Which of 12 crystals of space group Pmm2 reaches a minimum direct gap of 2.47 eV, to within 0.10 eV? Candidates are calculated in turn with PBE in VASP 6.6.1.

Earlier calculations provide the mean nearest-neighbour distance of all candidates, as summarized below.

| candidate | mean nearest-neighbour distance (Å) |
|---|---|
| BaTiSO2 | 2.19 |
| CdPb3Te3S | 2.86 |
| B4SbAs2P | 2.05 |
| YSc6GaN8 | 2.24 |
| Zn3HgSe2S2 | 2.43 |
| SrTi2PbO6 | 2.00 |
| Sr2HfTiO6 | 2.10 |
| ScAl2InN4 | 1.98 |
| Si7Ge | 2.37 |
| Si7Sn | 2.39 |
| BaSrZrTiO6 | 2.13 |
| ScTaPb2O6 | 2.06 |

Earlier results for crystals of space group Pmm2 show that those with a larger mean nearest-neighbour distance mostly have a smaller minimum direct gap, and this guides the choice of candidates.

First, Sr2HfTiO6 is calculated, giving a minimum direct gap of 2.91 eV.

Since the result exceeds the target, the next choice is YSc6GaN8, whose mean nearest-neighbour distance of 2.24 Å is larger. It yields 0.23 eV.

A straight line through the last two results puts the target at a mean nearest-neighbour distance of about 2.12 Å. Of the remaining candidates, BaSrZrTiO6 comes nearest with 2.13 Å and gives 2.47 eV.

This is the crystal that matches 2.47 eV, found after three runs.